The hunt through crystals of three elements for a given maximum zone-centre phonon frequency without LO shift

Among 11 crystals of three elements, we look for one whose maximum zone-centre phonon frequency without LO shift is 206 cm⁻¹, give or take 6 cm⁻¹, using PET-OMat-S in UPET 0.3.1 to calculate one candidate after another.

From earlier calculations, the bulk modulus of each candidate is already known:

```json
[
  {"candidate": "MnFeSb", "structure": "P-62m", "bulk modulus (GPa)": 98.95},
  {"candidate": "Mg6AuSb", "structure": "Amm2", "bulk modulus (GPa)": 41.09},
  {"candidate": "ScVGe2", "structure": "Pmn2_1", "bulk modulus (GPa)": 115.00},
  {"candidate": "Ti2AlW", "structure": "P4/mmm", "bulk modulus (GPa)": 139.21},
  {"candidate": "TaNbP2", "structure": "P-6", "bulk modulus (GPa)": 140.31},
  {"candidate": "LaCu4Pd", "structure": "R3m", "bulk modulus (GPa)": 96.15},
  {"candidate": "HfGe5Pb4", "structure": "I-4", "bulk modulus (GPa)": 39.73},
  {"candidate": "Ni3Ag2Sn2", "structure": "C2/m", "bulk modulus (GPa)": 86.40},
  {"candidate": "NiPdSi2", "structure": "P4mm", "bulk modulus (GPa)": 159.87},
  {"candidate": "LiPSe2", "structure": "P4/mmm", "bulk modulus (GPa)": 66.31},
  {"candidate": "LuCoRh", "structure": "Imma", "bulk modulus (GPa)": 131.58}
]
```

Within crystals of three elements, earlier results link a higher bulk modulus to a higher maximum zone-centre phonon frequency without LO shift in most cases. That link steers the choice.

We begin with Mg6AuSb. Its maximum zone-centre phonon frequency without LO shift comes out as 278 cm⁻¹.

That is too high, so the next candidate should have a lower bulk modulus: HfGe5Pb4, at 39.73 GPa. It gives 205 cm⁻¹.

That matches the target of 206 cm⁻¹ within the tolerance, so the search ends with this crystal.